Goal: among 10 crystals of space group Amm2, find one whose minimum direct gap is 3.5 eV within 0.1 eV. Calculations use LDA in VASP, one crystal at a time.

Earlier calculations provide the following values of formation energy for the candidates.

| candidate | formation energy (eV/atom) |
|---|---|
| NbTlPb2O6 | -1.85 |
| ScVPb2O6 | -2.51 |
| CsNa5S6 | -0.89 |
| Hf3SnO8 | -3.46 |
| KHf2AlO6 | -3.20 |
| NbInPb2O6 | -2.12 |
| Ba2TiSnO6 | -3.06 |
| NbAlPb2O6 | -2.53 |
| NbGaPb2O6 | -2.22 |
| NaLaZr2O6 | -3.53 |

We use a trend from earlier results for crystals of space group Amm2: where the formation energy is higher, the minimum direct gap is mostly smaller.

1. First candidate: NbInPb2O6, with 2.9 eV.
2. That falls short. A lower formation energy should help, so we take NbAlPb2O6 with -2.53 eV/atom. It yields 1.2 eV.
3. NbAlPb2O6 does not follow the rule of thumb and lands further off. The formation energy is not the whole story. We go on. Since the result is too low, the next candidate has a lower formation energy: NaLaZr2O6, at -3.53 eV/atom, giving 3.5 eV.

This is the crystal we wanted. We stop here.